At which strain along [001] under uniaxial stress does the volume per atom of HfVMn (Imma) reach 15.12 Å³, within 0.01 Å³? Calculations with PBE in GPAW are used to find out. For this, the options are -2, -1, 0, +1 and +2 %, with nothing outside that list.

First up is 0 %, giving 15.20 Å³.

The value so far is too high. Since stretching a crystal usually gives it more volume, the next run uses −2 %, which gives 15.12 Å³. This is close enough to 15.12 Å³, and the search ends.